### Finding the biaxial strain in the (100) plane that gives Na4TeO5 (P-1) the minimum direct gap I want

The aim is to locate the biaxial strain in the (100) plane for which the minimum direct gap of Na4TeO5 (P-1) comes to 2.09 eV within 0.01 eV, using PBE in CP2K 2026.2. Keep in mind that the available settings are limited to -3.6, -2.4, -1.2 and 0 %.

At 0 %, the first result is 2.03 eV. The first run used the setting at the very end of the range, and its result was too low, so the search continued with the settings on the only side left, beginning with -2.4 %. It gave 2.14 eV. Following a linear estimate based on the last two runs, the target lies near -1.3 %. The nearest available choice, -1.2 %, gives 2.09 eV. The result is within the tolerance, which ends the search after three runs.

Here is the full list of runs, in the same order as I went through them above.

<table>
<tr><th>strain (%)</th><th>minimum direct gap (eV)</th></tr>
<tr><td>0</td><td>2.03</td></tr>
<tr><td>-2.4</td><td>2.14</td></tr>
<tr><td>-1.2</td><td>2.09</td></tr>
</table>